This page follows a search among 17 crystals that contain tin for a band gap of 1.02 eV, within 0.10 eV. Each candidate gets its own HSE06@PBE calculation in GPAW. We take the structures from an earlier relaxation with PBEsol.

Below, each candidate comes with its known mean atomic mass.

| candidate | structure | mean atomic mass (u) |
|---|---|---|
| ZrSnS3 | R3m | 61.2 |
| SiSnPb2O6 | R-3 | 65.7 |
| Hf3Si2Ge2SnO16 | Pmm2 | 46.3 |
| CsRbSnI3Br3 | C2 | 106.4 |
| Si5SnC6 | R3 | 27.6 |
| BaSrZrSnO6 | P4/nmm | 53.1 |
| ZnSnO3 | R-3 | 46.4 |
| GeSn3O8 | P-4m2 | 46.4 |
| SiGe2SnO8 | C2 | 35.0 |
| WSn3Pb3O12 | R3 | 71.2 |
| Cs2SnI3Br3 | Fmm2 | 111.7 |
| GeSn3O8 | Cmmm | 46.4 |
| GeSnC2 | Cm | 53.8 |
| MgSn3O4 | Pm | 55.6 |
| Sn2Pb3Te4Se | Cm | 144.8 |
| Cd4Sn2Te3Se3 | P3m1 | 108.9 |
| SnPbO3 | R3c | 74.8 |

For crystals that contain tin, earlier results link a higher mean atomic mass to a smaller band gap in most cases, and we pick candidates accordingly. We start with SnPbO3, which gives 2.68 eV. We need a lower result, so we take Cd4Sn2Te3Se3, with a higher mean atomic mass of 108.9 u. The calculation gives 1.00 eV. This crystal meets the target of 1.02 eV, so the search ends after two runs.